The aim was to find, among 12 crystals that contain antimony, a crystal whose density is 4.4 g/cm³ to within 0.2 g/cm³. Each candidate was calculated separately using PBEsol in VASP 6.6.1. The mean atomic mass of each candidate is already known and is listed below.

```json
[
  {"candidate": "TiSb2", "structure": "I4/mcm", "mean atomic mass (u)": 97},
  {"candidate": "InSb3", "structure": "Fm-3m", "mean atomic mass (u)": 120},
  {"candidate": "Nb2GeSb4", "structure": "P1", "mean atomic mass (u)": 106},
  {"candidate": "Sr2BiSb2", "structure": "Immm", "mean atomic mass (u)": 126},
  {"candidate": "SbAs", "structure": "rock salt", "mean atomic mass (u)": 98},
  {"candidate": "BeGeSb2", "structure": "P-4m2", "mean atomic mass (u)": 81},
  {"candidate": "Cs2LiSbCl6", "structure": "Fm-3m", "mean atomic mass (u)": 61},
  {"candidate": "La2AgAuSb4", "structure": "Pccm", "mean atomic mass (u)": 134},
  {"candidate": "ReSb", "structure": "zinc blende", "mean atomic mass (u)": 154},
  {"candidate": "Mg9BiSb5", "structure": "P31m", "mean atomic mass (u)": 69},
  {"candidate": "GaSb", "structure": "CsCl type", "mean atomic mass (u)": 96},
  {"candidate": "Be2BiSb2", "structure": "Immm", "mean atomic mass (u)": 94}
]
```

For crystals that contain antimony, previous results indicate that the mean atomic mass and the density tend to rise together: where the mean atomic mass is higher, the density is mostly higher as well. This informs the order of candidates.

1. The first candidate is ReSb, with a calculated density of 9.7 g/cm³.
2. That is too high, so the next candidate should have a lower mean atomic mass: Mg9BiSb5, at 69 u. It gave 4.4 g/cm³.

With this result, the crystal sought has been found, after two runs.